Which of the crystals that contain sulfur has the band gap I am after

Target: a band gap of 2.995 eV, within 0.050 eV, among 11 crystals that contain sulfur. Calculations are HSE06@PBE in GPAW 26.7.0, one candidate per run. I used structures relaxed beforehand with PBE+D3(BJ). Known beforehand for all candidates: the mean atomic mass, as follows.

```
candidate	structure	mean atomic mass (u)
HfPt2S6	C2/m	85
Zr3SeS5	P3m1	57
W3MoSe4S4	Cm	91
W2TeS3	P-3m1	99
Sb2As2Te3S3	C2/m	87
Se5S4	P1	58
SI2O6	C2/c	42
ZrHfSe3S3	Pm	75
ZrSn4S10	P-3m1	59
Mo4SeS7	P3m1	57
Al2In4Se3S3	Cm	71
```

Earlier results for crystals that contain sulfur show that those with a higher mean atomic mass mostly have a smaller band gap. I use this to choose the next candidate.

1. I started with W3MoSe4S4 and got 1.223 eV.
2. The result is below the target, so I picked SI2O6, with a lower mean atomic mass of 42 u. Result: 2.993 eV.

That matches 2.995 eV within tolerance, so I have my crystal.